### Finding a given density among crystals that contain sodium

The target is a density of 3.974 g/cm³, within 0.300 g/cm³. The candidates are 10 crystals that contain sodium. They are calculated one after the other with PBE in VASP.

The mean atomic mass is known for every candidate. It is given below:

| candidate | structure | mean atomic mass (u) |
|---|---|---|
| NaRuS3 | P4mm | 44.0 |
| NaTiPt3 | cubic perovskite | 131.2 |
| NaHf3NbBi3 | Pm-3m | 159.8 |
| NaPr | P1 | 82.0 |
| NaCa | R-3m | 31.5 |
| Na2ZrO2 | R-3m | 33.8 |
| RbNaPt6 | P4/mmm | 159.9 |
| Na2Os | P6/mmm | 78.7 |
| NaSr2 | P3m1 | 66.1 |
| NaB5 | Immm | 12.8 |

Among crystals that contain sodium, those with a higher mean atomic mass mostly have a higher density. We use this trend to choose the next candidate. NaSr2 is calculated first and gives 1.449 g/cm³. The result is below the target, so we pick a crystal with a higher mean atomic mass. This is NaPr, with 82.0 u. It yields 3.809 g/cm³. Its result lies within the tolerance of the target value, 3.974 g/cm³. This crystal is the one sought.